We look for the biaxial strain in the (001) plane that brings the volume per atom of RbLaAu4O8 (I-4) to 14.622 Å³, within 0.040 Å³, using MACE-MPA-0 calculations in MACE. Runs are possible only at the following settings: -3.6, -2.4, -1.2 and 0 %.

A first run at 0 % yields 15.122 Å³.

The result so far is too high. As stretching a crystal usually gives it more volume, the search moves to −2.4 %, which yields 14.628 Å³.

That is within the tolerance. The search stops here, after two runs.